## The effective electron mass of crystals that contain silver and how to select by it

We want to find, among 11 crystals that contain silver, a crystal with an effective electron mass of 0.18 mₑ, allowing 0.01 mₑ either way. The effective electron mass is calculated one candidate after another with PBEsol in FLEUR. We start from structures that had already been relaxed with PBE.

We start from what earlier calculations have already established, namely the band gap of each candidate, given in the table that follows.

```
candidate,structure,band gap (eV)
AlAgSeS,I2_12_12_1,1.3
LuAgO2,R-3m,0.6
AlGaAg2O4,P-3m1,0.9
TaNbAg2O6,R-3,1.5
CsKAgSbCl6,F-43m,1.2
Na5AgF6,P2/m,2.3
NaAgTe,P4/nmm,0.3
Ag2ICl,R-3m,0.5
Cs2YAgCl6,Fm-3m,3.5
Li6AgBiO6,R-3m,0.6
LiAgBrCl,P4/mmm,0.9
```

The search is guided by a trend seen in earlier results for crystals that contain silver. In these, the ones with a larger band gap mostly have a larger effective electron mass as well.

The first candidate is LiAgBrCl, and its effective electron mass comes out as 0.27 mₑ.

We are above the target and therefore move to a smaller band gap. For NaAgTe, at 0.3 eV, we find 0.06 mₑ.

We are below the target and therefore move to a larger band gap. For Li6AgBiO6, at 0.6 eV, we find 0.32 mₑ.

A linear estimate from the last two points places the target at a band gap of roughly 0.4 eV. We therefore take Ag2ICl (0.5 eV), the nearest of those left, and obtain 0.18 mₑ.

This time we obtain 0.18 mₑ for Ag2ICl, which meets the target after four runs.